The biaxial strain in the (001) plane is sought at which MgGeSb2 (Pna2_1) has a volume per atom of 31.409 Å³ within 0.040 Å³. Each run is a PBEsol calculation in VASP. Runs can be performed at -1, -0.5, 0, +0.5 and +1 % and at no other setting.

The first run, at 0 %, gives 31.222 Å³. With the value too low and given that stretching a crystal usually gives it more volume, the next run uses +0.5 %. It gives 31.424 Å³. The target 31.409 Å³ is met within the tolerance, which ends the search after two runs.